Using PBEsol+D3 in SIESTA, the band gap is calculated for one candidate after another, in order to find which of 15 crystals of space group Cm reaches 1.1 eV within 0.1 eV. The structures entering these calculations were taken from an earlier relaxation with PBE. The table below lists the mean atomic mass of each candidate, which is already known.

```
candidate,mean atomic mass (u)
SiGeSN2,32.16
Al5InAs5P,54.61
Al4In2As5P,61.93
Al2B4P5N,22.17
Al5GaN6,24.06
Al3Ga2Sb5,82.92
AlGa3O6,33.21
AlGa2N3,34.74
Al6As5P,47.29
SiGeN2O,28.95
In6As5P,91.21
Si2Ge2SN4O,30.55
Zn3BeTe4,89.44
Na2Bi2TeS3,85.97
AlGa2SbAs2,73.01
```

Among crystals of space group Cm, the band gap has in earlier results mostly fallen as the mean atomic mass rises, and the search is guided accordingly. The search begins with In6As5P. Its band gap is calculated to be 0.0 eV. The value is too low. Taking Al4In2As5P next, whose mean atomic mass is 61.93 u and thus lower, gives 1.2 eV. This lies within the tolerance, and the crystal is accordingly the one sought.